Target: a lattice parameter c of 5.40 Å ± 0.02 Å for InN (wurtzite). Runs with PBEsol in VASP vary the share of In replaced by Ga until the target is met. Runs are possible only at 0, 25, 50, 75 and 100 %.

At 0 %, the first result is 5.72 Å. The opening run takes an extreme setting. Its value comes out too high, so only the settings on one side stay in play. Next is 25 %, which gives 5.60 Å. By a straight line through the two latest runs, the target falls at about 67 %. The closest setting, 75 %, yields 5.33 Å. The runs at 25 % and 75 % enclose the target. Between them lies 50 %, which gives 5.45 Å. The target, 5.40 Å, falls between two neighbouring settings, 50 % and 75 %. Neither result lies within the tolerance, so no setting fits. 50 % comes nearest with 5.45 Å. By linear interpolation, the target corresponds to about 60 %.

Here are the runs, listed in the order in which they were carried out.

```json
[
  {"share replaced (%)": 0, "c (Å)": 5.72},
  {"share replaced (%)": 25, "c (Å)": 5.60},
  {"share replaced (%)": 75, "c (Å)": 5.33},
  {"share replaced (%)": 50, "c (Å)": 5.45}
]
```